For LaAl3C3 (P6_3/mmc), we want the pressure that gives a volume per atom of 12.852 Å³ within 0.040 Å³. Calculations with PET-OMat-S in UPET 0.3.1 settle this. Runs are possible only at the following settings: 0, 3, 6 and 9 GPa.

Starting at 0 GPa, we get 13.577 Å³.

The value so far is too high. Since pressure lowers the volume per atom, the next run uses 6 GPa, which gives 13.059 Å³.

From the last two runs, a linear estimate places the target at about 8.4 GPa. At 9 GPa, the nearest available setting, we obtain 12.828 Å³.

This meets the target of 12.852 Å³ within the tolerance, so no further runs are needed. In total the search took three runs.